Target for KLiSe (P4/nmm): an isotopically pure lattice thermal conductivity at 300 K of 7.8 W/(m K), within 0.3 W/(m K). I change the pressure and calculate each setting with PBEsol in GPAW. I can only run the calculations at 0, 1.5, 3 and 4.5 GPa.

I started at 1.5 GPa and got 5.5 W/(m K).

Below target. One run is not enough to choose a direction, so next is 4.5 GPa, giving 8.4 W/(m K).

The results at 1.5 GPa and 4.5 GPa bracket the target. I ran 3 GPa between them and got 7.0 W/(m K).

I have to stop without a match. The target of 7.8 W/(m K) falls between the results for 3 GPa and 4.5 GPa, and no setting lies between those two. Neither result is close enough. 4.5 GPa comes nearest, at 8.4 W/(m K). Interpolating linearly, the target would be reached at about 3.9 GPa.